The question for Ge2SnN4 (Imma) is at which biaxial strain in the (001) plane its band gap reaches 0.50 eV, within 0.03 eV. We are answering it with PBE calculations in VASP. Before these calculations, we relaxed all structures with PBEsol. Runs are only possible at -2, -1, 0, +1 and +2 %.

Starting from 0 %, we get 0.79 eV. Since the value is too high and one run can't show the direction, we checked -2 % as well, which gives 1.11 eV. A linear estimate from the last two runs points to about +1.8 %. The nearest available setting is +2 %, and it gives 0.51 eV. With that inside the tolerance, we can stop. The search used three runs altogether.